This search looks for the pressure that brings the mean nearest-neighbour distance of NaTaN2 (R-3m) to 2.1898 Å, to within 0.0020 Å, using r2SCAN calculations in GPAW 26.7.0. Calculations can be performed at 0, 2.5, 5, 7.5 and 10 GPa only.

The first run, at 7.5 GPa, gives 2.1753 Å.

The current value is too low. Since pressure usually brings the atoms closer together, the next run uses 5 GPa, which gives 2.1841 Å.

The linear estimate from the last two runs is about 3.4 GPa. The run at 2.5 GPa, the closest available setting, gives 2.1937 Å.

Between 2.5 GPa and 5 GPa the result passes the target of 2.1898 Å, but both values stay outside the tolerance and no further setting is available. The best result is 2.1937 Å, at 2.5 GPa. A straight line through the two results reaches the target at about 3.5 GPa.